This entry tracks a search over biaxial strain in the (001) plane for NiW (P4/mmm). The target is a density of states near the Fermi level of 0.954 states/eV per atom within 0.004 states/eV per atom, and each run uses LDA+SOC in GPAW. The geometries used here come from an earlier relaxation with r2SCAN. Only -1.6, -0.8, 0, +0.8 and +1.6 % are available as settings for the runs.

First run at 0 %: 0.920 states/eV per atom.

The value lies below the target. Since one run cannot tell which direction helps, a second is made at +1.6 %, with 0.868 states/eV per atom.

A straight line through the last two runs reaches the target near -1.05 %. The nearest available setting is -0.8 %, which gives 0.946 states/eV per atom.

Right direction, too short a step. Moving on to -1.6 % gives 0.967 states/eV per atom.

Neither -1.6 % nor -0.8 % comes within tolerance of the target, although the two neighbours bracket 0.954 states/eV per atom. Of the two, -0.8 % is closer, at 0.946 states/eV per atom. By linear interpolation the target would sit at about -1.10 %.